Which of 9 crystals that contain cobalt has a minimum optical phonon frequency of 242 cm⁻¹, within 6 cm⁻¹? Candidates are calculated one at a time, using HSE06 in the unnamed code.

Known values of the mean nearest-neighbour distance, from earlier calculations, are as follows:

| candidate | structure | mean nearest-neighbour distance (Å) |
|---|---|---|
| Nb5Co4W | P4/mmm | 2.65 |
| Nb3Co2Cu | P4/mmm | 2.64 |
| NbCo2Rh | P4/mmm | 2.60 |
| MnCoAuGe | F-43m | 2.72 |
| Al4CoNi2Rh | Pmmm | 2.48 |
| Al2CoNi | Heusler | 2.49 |
| AlFeCo2 | Heusler | 2.46 |
| Co2Sn3Pb | Fmm2 | 2.70 |
| Hf2Co | I4/mcm | 2.68 |

The choice is guided by earlier results for crystals that contain cobalt. There, a larger mean nearest-neighbour distance usually means a lower minimum optical phonon frequency.

First up: Co2Sn3Pb, with a calculated minimum optical phonon frequency of 89 cm⁻¹.

This undershoots. The search turns to Al4CoNi2Rh, whose mean nearest-neighbour distance is smaller at 2.48 Å. The result is 143 cm⁻¹.

Too low. AlFeCo2, with a smaller mean nearest-neighbour distance of 2.46 Å, comes next. It yields 239 cm⁻¹.

This is the crystal that was looked for. The search took three runs.